The aim was to find the biaxial strain in the (001) plane at which the volume per atom of In3Ni2Pd (Cmmm) reached 18.8 Å³ within 0.1 Å³. This was determined from WC calculations in SIESTA. The grid of settings comprised 0, +1, +2 and +3 % only.

The search began at 0 %, where the value was 18.1 Å³. The run so far had given a value that was too low. The next setting, +1 %, was taken on the side indicated because stretching a crystal usually gives it more volume. It yielded 18.4 Å³. From the last two points, a linear estimate put the target at roughly +2.3 %. The closest setting, +2 %, was used next and gave 18.6 Å³. A linear estimate from the last two runs placed the target near +3.0 %, so the next run was made at +3 %, the closest available setting. It gave 18.9 Å³. The result met the target of 18.8 Å³ within the tolerance, so no further runs were made.

The table below lists the complete set of runs, ordered as they were carried out.

| strain (%) | volume per atom (Å³) |
|---|---|
| 0 | 18.1 |
| 1 | 18.4 |
| 2 | 18.6 |
| 3 | 18.9 |